Among 12 crystals of space group Imm2 that contain platinum, the search looks for a shear modulus of 104.67 GPa, within 3.00 GPa. Each candidate receives its own calculation with MACE-MPA-0 in MACE.

Each candidate already has a calculated formation energy from earlier work, listed here:

| candidate | formation energy (eV/atom) |
|---|---|
| Al2CoPt2 | −0.5362 |
| MgHfFe2Pt2 | −0.5239 |
| EuZn2AlPt | −0.5966 |
| NiPtRuSi6 | −0.3930 |
| HfPtSe2S2 | −0.8037 |
| VNiPt | −0.4253 |
| Co3PtRuSi10 | −0.4360 |
| FeNiPt | −0.1656 |
| CoPt | −0.0741 |
| LaSmPt2Rh2 | −0.9177 |
| FeCoPt | −0.0967 |
| PdPtW | −0.2604 |

Earlier results for crystals of space group Imm2 that contain platinum show that those with a higher formation energy mostly have a higher shear modulus. This guides the choice of candidates.

A calculation for FeCoPt, the first candidate, gives a shear modulus of 79.84 GPa. The result falls short of the target. The search moves to a higher formation energy and takes CoPt (−0.0741 eV/atom), which gives 105.55 GPa. The crystal therefore fits the target, which ends the search.